To determine the share of Se replaced by S that gives CsYHgSe3 (Cmcm) a formation energy of −1.50 eV/atom (within 0.01 eV/atom), I performed calculations with vdW-DF-cx in SIESTA. The available data are limited to the settings 0, 16.7, 50, 83.3 and 100 %.

The first run, at 0 %, gives −1.44 eV/atom. I began at one end of the range of settings, and the result there was too high. All remaining candidates lie on the opposite side, so the second run uses 50 %. It gives −1.52 eV/atom. Because 0 % and 50 % give results on opposite sides of the target, I next ran at 16.7 %, which lies between them, and found −1.47 eV/atom. Since the results for 16.7 % and 50 % enclose the target of −1.50 eV/atom and no setting lies between these two, the search cannot go further, although neither result is within the tolerance. A linear estimate puts the target at about 37 %. The best available setting is 50 %, with −1.52 eV/atom.